The question is which of 11 titanium-doped crystals has a change in volume per atom of -1.5 %, within 0.1 %. I calculate the change in volume per atom with HISS in the unnamed code, one candidate at a time.

The distance to the site's neighbours of each candidate is known from earlier calculations and appears in the table below.

| candidate | crystal structure | defect | mean distance to neighbours (Å) |
|---|---|---|---|
| GaCuSe2 | I-42d | Ti-doped, cell of 32 atoms | 2.5838 |
| YCuO2 | R-3m | Ti-doped, cell of 28 atoms | 2.1053 |
| SrZrTeO6 | P312 | Ti-doped, cell of 54 atoms | 1.9626 |
| TaAl4Ir5 | P4/mmm | Ti-doped, cell of 40 atoms | 2.8356 |
| MgMnCr4Se8 | F-43m | Ti-doped, cell of 28 atoms | 2.6117 |
| ZnCuAgSnTe4 | I-4 | Ti-doped, cell of 32 atoms | 2.6220 |
| CaVO2 | C2/m | Ti-doped, cell of 32 atoms | 2.2233 |
| YZrN2 | R-3m | Ti-doped, cell of 28 atoms | 2.2387 |
| V3Ni | Pm-3n | Ti-doped, cell of 32 atoms | 2.7103 |
| Sc2C | CdI2 type | Ti-doped, cell of 27 atoms | 2.0630 |
| In2Si2O7 | C2/m | Ti-doped, cell of 44 atoms | 2.0799 |

I let earlier results for titanium-doped crystals guide the choice. In those, the change in volume per atom is mostly larger where the distance to the site's neighbours is larger. The first candidate is Ti-doped YCuO2, with a change in volume per atom of -3.3 %. That is too low, so I take a crystal with a larger distance to the site's neighbours next: Ti-doped GaCuSe2, whose distance to the site's neighbours is 2.5838 Å. It gives 3.1 %. The linear estimate from the last two results points to a distance to the site's neighbours of about 2.2399 Å. Ti-doped YZrN2 is nearest among those left, with 2.2387 Å, and comes out at -1.4 %. That is within the tolerance, so this is the crystal the search was for.